### Search for a target transverse speed of sound among crystals of space group Immm

The aim is to find which of 12 crystals of space group Immm has a transverse speed of sound of 2.9 km/s, within 0.1 km/s. The transverse speed of sound is calculated with PBEsol in the unnamed plane-wave code, one candidate at a time. The mean atomic mass of each candidate is already known and is listed in the table below.

| candidate | mean atomic mass (u) |
|---|---|
| Sc2AlSi2 | 35 |
| AlRu3 | 83 |
| Mg2SnS3 | 44 |
| Sc4AlN5 | 28 |
| Sc4InN5 | 36 |
| La2TaN3O | 74 |
| WSi3O8 | 33 |
| Mg3Te2Se | 68 |
| SrY2CoO5 | 45 |
| Ta2VC3 | 75 |
| Zr2HfN3 | 67 |
| In2Se3 | 93 |

Earlier results for crystals of space group Immm indicate that the mean atomic mass and the transverse speed of sound mostly move in opposite directions. Candidates with a higher mean atomic mass are therefore expected to have a lower transverse speed of sound. Starting with Sc4AlN5, the search obtains a transverse speed of sound of 6.1 km/s. The result lies above the target, so the search turns to AlRu3, whose mean atomic mass of 83 u is higher. Its calculated value is 3.5 km/s. Because the last result is too high, the search moves to a crystal with a higher mean atomic mass, namely In2Se3 (93 u). The result is 1.9 km/s. The interval from 83 u to 93 u is where, according to the results and the guiding rule, the mean atomic mass of the wanted crystal should lie. None of the candidates not yet computed falls inside it, and the search therefore ended without a result. Its closest approach was AlRu3, at 3.5 km/s.